We have 10 crystals with the Heusler structure and want the one with an elastic constant C44 of 62.9 GPa, allowing 3.0 GPa. The elastic constant C44 is calculated with PET-OMat-S in UPET for one candidate at a time. For each candidate, the mean nearest-neighbour distance is known from earlier calculations, as shown in the table.

```
candidate  mean nearest-neighbour distance (Å)
Ac2ZnGe                                   3.37
CdCu2Pb                                   2.89
LiIn2Ru                                   2.83
Zr2HfIn                                   3.07
MgScAg2                                   2.93
AlFe2Si                                   2.43
LiIn2Rh                                   2.83
AlNi2W                                    2.56
Li2InPb                                   3.01
Ta2CoMo                                   2.73
```

To choose the next candidate, we use a trend seen in earlier results for crystals with the Heusler structure: those with a larger mean nearest-neighbour distance mostly have a lower elastic constant C44. We start with Ac2ZnGe. Its elastic constant C44 is 24.0 GPa. We need a higher result, which points to a smaller mean nearest-neighbour distance. Li2InPb, with 3.01 Å, gives 22.6 GPa. Unexpectedly, Li2InPb lands further from the target than before. The mean nearest-neighbour distance alone does not decide the result. We keep searching. We need a higher result, which points to a smaller mean nearest-neighbour distance. Ta2CoMo, with 2.73 Å, gives 84.6 GPa. Too high. Next is CdCu2Pb, whose mean nearest-neighbour distance is larger, at 2.89 Å. Its result is 6.8 GPa. Since we are below the target, we move to a smaller mean nearest-neighbour distance and try LiIn2Ru, with a mean nearest-neighbour distance of 2.83 Å. This gives 62.9 GPa. This is within the tolerance, so this crystal is the one we were looking for.